# A screen of crystals that contain molybdenum for a target formation energy

Among 10 crystals that contain molybdenum, one with a formation energy of -1.016 eV/atom is sought. The tolerance is 0.030 eV/atom. Calculations run one by one with VASP and PBE+D3(BJ).

The volume per atom of every candidate is known from earlier calculations. It is listed below.

| candidate | volume per atom (Å³) |
|---|---|
| W3MoTe2SeS5 (Pm) | 19.584 |
| WMoSe4 (Cc) | 19.796 |
| Mo2SeS3 (P-6m2) | 17.846 |
| TiReMo2S8 (Imm2) | 17.265 |
| WMo2S6 (Cm) | 17.239 |
| ReMoTe2S2 (P3m1) | 20.015 |
| PtMo3S8 (P-6m2) | 17.545 |
| WMoTe4 (Pmn2_1) | 24.473 |
| ReMoSe2S2 (C2/m) | 18.131 |
| Mo4Se7S (P3m1) | 19.409 |

This search draws on earlier results for crystals that contain molybdenum. In those, the formation energy was mostly higher when the volume per atom was larger. The next candidate is chosen accordingly.

The search starts with ReMoSe2S2. The result is -0.556 eV/atom. The value is too high. The search moves to a smaller volume per atom. For WMo2S6, with 17.239 Å³, the result is -0.989 eV/atom. This crystal is the one that was looked for.